Using PET-OMat-S in UPET 0.3.1, we looked for the strain along [100] under uniaxial stress at which the mean nearest-neighbour distance of Sc4InN5 (C2/m) equals 2.241 Å to within 0.001 Å. Only the settings -2, -1, 0, +1 and +2 % are available for runs, so the search is limited to these.

Starting from 0 %, the result is 2.236 Å. Our current value is too low. Physics points the way here: stretching a crystal usually moves its atoms apart. Following that, we moved to +2 % and obtained 2.241 Å. The result is within the tolerance, which completes the search after two runs.